## A search over isotropic strain for a target width of the top valence band in ZnS (zinc blende)

The question is at which isotropic strain the width of the top valence band of ZnS (zinc blende) reaches 2.63 eV, within 0.02 eV. We answer it with r2SCAN calculations in the unnamed plane-wave code. The runs can only be carried out at the following settings: 0, +0.5, +1, +1.5, +2, +2.5 and +3 %.

Run 1 is made at 0 %. Result: 2.82 eV.

Because the opening run was made at an extreme setting and already gave a value that is too high, the search can only move in one direction. We continue with +1 %, which yields 2.70 eV.

Drawing a straight line through the last two results, we expect the target near +1.58 %. The closest setting we can use is +1.5 %. It gives 2.63 eV.

That is close enough to the target, and no further run is needed.